### Log: band gap of RbMnSb (P4/nmm) as a function of biaxial strain in the (001) plane

Target for RbMnSb (P4/nmm): a band gap of 0.709 eV, within 0.010 eV. I change the biaxial strain in the (001) plane and calculate each setting with PBEsol in SIESTA. My runs have to be done at one of -1.5, 0, +1.5 and +3 %.

At -1.5 % the result is 0.641 eV.
My starting point was already at the end of the range, and the result there was too low. That leaves only one direction to go, so the next run was 0 %, which gave 0.713 eV.
That matches 0.709 eV within tolerance. Done.